We seek the share of Se replaced by Te for which the lattice parameter a of BeSe (zinc blende) equals 5.57 Å within 0.02 Å. The calculations are done with LDA using VASP 6.6.1. Runs were possible only at the settings 0, 16.7, 50, 83.3 and 100 %.

The starting point is 16.7 %. It gives 5.18 Å. The value is too low. A single run cannot show the trend, so we also run at 83.3 %. That gives 5.49 Å. Moving further in the same direction, we run at 100 %. It returns 5.57 Å. The result is within the tolerance. No further runs are needed.

All runs are collected in the following table. They appear in the order in which they were carried out.

| share replaced (%) | a (Å) |
|---|---|
| 16.7 | 5.18 |
| 83.3 | 5.49 |
| 100 | 5.57 |